One candidate at a time, HSE06@PBE calculations in GPAW give the band gap of 9 crystals that contain lithium, until one reaches 1.307 eV within 0.300 eV. The geometries come from an earlier relaxation with PBE. Each candidate's mean atomic mass is already available, as listed here.

| candidate | mean atomic mass (u) |
|---|---|
| Li3NO4 (Pnma) | 12.35 |
| LiLaZrHfO6 (I-4) | 51.16 |
| LiBr (wurtzite) | 43.42 |
| Li2ClF (P4/mmm) | 17.08 |
| Li2GeTeO6 (R3) | 31.01 |
| BaLiGaF6 (P312) | 36.44 |
| LiAgCl2 (Pmn2_1) | 46.43 |
| LiSbSe2 (Cm) | 71.66 |
| RbLiTa2O6 (Amm2) | 55.03 |

For crystals that contain lithium, previous calculations show a trend: as the mean atomic mass rises, the band gap mostly falls. A higher mean atomic mass therefore suggests a smaller band gap. The first candidate is BaLiGaF6, with a band gap of 8.328 eV. Too high. The next candidate should have a higher mean atomic mass, so we take LiSbSe2 (71.66 u). Its result is 0.239 eV. To raise the result, we choose RbLiTa2O6, whose mean atomic mass of 55.03 u is lower. The calculation gives 4.282 eV. No crystal meeting the condition was found in three runs. Taken together with the guiding rule, the results narrow the wanted mean atomic mass to the interval between 55.03 u and 71.66 u. The untried candidates all lie outside it, so the search ends. The closest value obtained was 0.239 eV, for LiSbSe2.